## Search among crystals of three elements for a specified Young's modulus

Target: a Young's modulus of 76 GPa, within 10 GPa, among 11 crystals of three elements. Each candidate is calculated in turn with r2SCAN in VASP 6.6.1.

Earlier calculations give the volume per atom for every candidate, as listed below.

```
candidate        volume per atom (Å³)
HgCdTe2 (P3m1)                 35.453
In2SbAs (R3m)                  31.850
W3P2N (R32)                    13.143
Pb2SeS (P-3m1)                 28.045
TiGe2O6 (C2)                   15.083
HfSF2 (P4/mmm)                 20.343
CsPbI3 (Cmcm)                  47.014
PbTiO3 (P4mm)                  12.873
YScN2 (P4/mmm)                 13.170
Zr3HfO8 (I-42m)                11.216
CdSnAs2 (R-3m)                 22.819
```

For crystals of three elements, earlier results link a larger volume per atom to a lower Young's modulus in most cases. The choice of candidates follows that trend. First up is HgCdTe2, at 36 GPa. Since the result falls short, In2SbAs is chosen for its smaller volume per atom of 31.850 Å³. Result: 63 GPa. On a linear estimate, the target corresponds to a volume per atom of about 30.115 Å³. Running Pb2SeS, the closest remaining candidate at 28.045 Å³, gives 78 GPa. The crystal meets the requirement, so no further candidates are checked. Total: three runs.